Which of the crystals that contain strontium has the desired elastic constant C11?

The question is which of 13 crystals that contain strontium has an elastic constant C11 of 100.03 GPa, within 3.00 GPa. The elastic constant C11 was calculated for one candidate at a time, with PET-OMAD-S in UPET.

Earlier calculations provide the mean nearest-neighbour distance for every candidate, as shown in the following table.

| candidate | structure | mean nearest-neighbour distance (Å) |
|---|---|---|
| SrTaO3 | cubic perovskite | 2.18 |
| SrAl2Bi2 | P6_3/mmc | 2.83 |
| SrMg2ZnIn | I4mm | 2.88 |
| SrSe | rock salt | 3.10 |
| Sr2InTlCd4 | R-3m | 3.20 |
| SrMgSi | P4/nmm | 2.94 |
| BaSrGa10 | P6/mmm | 2.82 |
| Sr2CuWS6 | Fm-3m | 2.53 |
| SrCuAgGe2 | I-4m2 | 2.68 |
| SrSi2 | R-3m | 2.70 |
| SrCu2Se2 | I4/mmm | 2.63 |
| SrAl2Ag2 | I4/mmm | 2.78 |
| SrAgAs | P4_2/mmc | 2.65 |

For crystals that contain strontium, previous results indicate that the mean nearest-neighbour distance and the elastic constant C11 tend to move in opposite directions: where the mean nearest-neighbour distance is larger, the elastic constant C11 is mostly lower. This informs the order of candidates.

The calculation for SrMgSi, the first candidate, gives 93.73 GPa. That is too low, so the next candidate should have a smaller mean nearest-neighbour distance: SrAl2Bi2, at 2.83 Å. It gave 69.96 GPa. The result for SrAl2Bi2 moved away from the target, against the rule of thumb, so the mean nearest-neighbour distance is evidently not all that counts. Since the result is below the target, I chose a crystal with a smaller mean nearest-neighbour distance, namely SrAl2Ag2 (2.78 Å), which gave 102.02 GPa. The result agrees with 100.03 GPa, which identifies this crystal as the one sought.